We look for the strain along [111] under uniaxial stress at which TiN (rock salt) has a density of 5.499 g/cm³, within 0.005 g/cm³, and run PBEsol calculations in VASP to find it. Runs exist only at the following settings: -2, -1, 0, +1 and +2 %.

We start at -1 % and obtain 5.549 g/cm³. Because the value is too high and stretching a crystal usually lowers its density, the search chooses +1 % next. That run returns 5.496 g/cm³. The target, 5.499 g/cm³, is reached within the tolerance, and the search stops.